The task is to find which of 13 crystals of two elements has a longitudinal speed of sound of 6.75 km/s, within 0.20 km/s. The longitudinal speed of sound is calculated for one candidate at a time with PW91 in VASP. Candidates and their known mean atomic masses:

| candidate | structure | mean atomic mass (u) |
|---|---|---|
| CuI | zinc blende | 95.22 |
| ScTe | NiAs type | 86.28 |
| AlNi | CsCl type | 42.84 |
| CrSi2 | P6_222 | 36.06 |
| GeSe | rock salt | 75.80 |
| VN | rock salt | 32.47 |
| SiC | rock salt | 20.05 |
| SiSn5 | P-3m1 | 103.61 |
| CdS | zinc blende | 72.23 |
| ScSe | NiAs type | 61.96 |
| AuPt | P4/mmm | 196.03 |
| Ni3Si | Cu3Au type | 51.04 |
| AlFe | CsCl type | 41.41 |

Earlier results show that longitudinal speeds of sound of crystals of two elements mostly fall as their mean atomic masses rise. The choice of candidates follows this.

First run: ScSe, with a longitudinal speed of sound of 5.46 km/s. The result falls short of the target. The next candidate has a lower mean atomic mass: CrSi2 (36.06 u), which gives 8.92 km/s. The linear estimate is a mean atomic mass of about 52.30 u. Among the candidates not yet calculated, Ni3Si is closest with 51.04 u. It gives 6.63 km/s. This is the required crystal. The search is complete after three runs.